We sought the biaxial strain in the (001) plane at which the volume per atom of KFeSe2 (C2/c) reached 29.1 Å³ to within 0.1 Å³, using r2SCAN calculations in the unnamed code. The search was limited to the settings for which runs were possible, namely -1, 0, +1 and +2 %.

We started at 0 %, which gave 28.1 Å³. The value was too low. Since stretching a crystal usually gives it more volume, the next run used +2 %, which gave 29.1 Å³. That result lay close enough to the target of 29.1 Å³, so no further runs were made.